### Finding a crystal with a chosen density among crystals of space group P3m1

We have 12 crystals of space group P3m1 and want the one whose density is 4.3 g/cm³, give or take 0.2 g/cm³. Each candidate is calculated separately with vdW-DF-cx in SIESTA.

Here are the candidates with their mean atomic mass, which is known beforehand.

\begin{tabular}{lr}
\hline
candidate & mean atomic mass (u) \\
\hline
ZnCdO2 & 52 \\
Zn2CdS3 & 57 \\
MgZnO2 & 30 \\
BiAsTe & 137 \\
BaAlSiH & 48 \\
GeSn4C & 93 \\
BiPTe & 123 \\
BiAsSe2 & 110 \\
NiPb2TeSe2 & 126 \\
CoNiRu & 73 \\
BiSbTe & 153 \\
Sr3SiSe & 74 \\
\hline
\end{tabular}

Earlier results for crystals of space group P3m1 show that those with a higher mean atomic mass mostly have a higher density. That is a useful guide when choosing the next candidate.

Starting with ZnCdO2, the result is 6.3 g/cm³.

Too high. A lower mean atomic mass should help, so MgZnO2 is next, with a mean atomic mass of 30 u, and it gives 4.2 g/cm³.

So this crystal is the one, found after two runs.